The biaxial strain in the (001) plane is sought at which ZnCdO2 (P-4m2) has a density of 6.477 g/cm³ (tolerance 0.004 g/cm³). Runs are done with LDA in SIESTA 5.4.2. Only -2.4, -1.2, 0, +1.2 and +2.4 % are available as settings for the runs.

At 0 %, the first calculation yields 6.506 g/cm³. The result so far is too high, and stretching a crystal usually lowers its density. On that basis the search continues with +2.4 %, which returns 6.476 g/cm³. That meets the target of 6.477 g/cm³ within the set tolerance, so no further runs are needed. An interpolation between the runs places exactly 6.477 g/cm³ at about +2.32 %.